The question: which of 12 crystals that contain ruthenium has a mean nearest-neighbour distance of 2.48 Å, within 0.03 Å? The mean nearest-neighbour distance is calculated with TPSS in VASP, one candidate at a time. We already know the mean atomic mass of every candidate. It is listed below:

\begin{tabular}{lr}
\hline
candidate & mean atomic mass (u) \\
\hline
TiRuSi (Pnma) & 59.0 \\
CoRu (CsCl type) & 80.0 \\
RuTe2 (Pnnm) & 118.8 \\
VRu (CsCl type) & 76.0 \\
TiRuBi2O6 (C2/m) & 66.3 \\
TiAlPtRu (P4mm) & 92.7 \\
NbRuSb (half-Heusler) & 105.2 \\
TaRu (CsCl type) & 141.0 \\
ZrRuN2 (P-6m2) & 55.1 \\
IrRu (CsCl type) & 146.6 \\
NbRu (CsCl type) & 97.0 \\
TiRuSb2O6 (C2/m) & 48.8 \\
\hline
\end{tabular}

Earlier results on crystals that contain ruthenium help here. Where the mean atomic mass is higher, the mean nearest-neighbour distance is mostly larger. The next candidate is chosen on this basis.

We calculate NbRuSb first. Its mean nearest-neighbour distance is 2.67 Å.

The result is too high. CoRu has a lower mean atomic mass, namely 80.0 u. It comes out at 2.52 Å.

Drawing a straight line through the last two results gives about 73.3 u for the mean atomic mass. Of those left, VRu (76.0 u) is nearest: 2.59 Å.

The result for VRu moved away from the target, against the rule of thumb. So the mean atomic mass is not all that counts. The search continues. We are above the target. We pick a crystal with a lower mean atomic mass. That is TiRuSi, with 59.0 u, and it gives 2.49 Å.

This is the crystal we were looking for. Its result matches the target, 2.48 Å.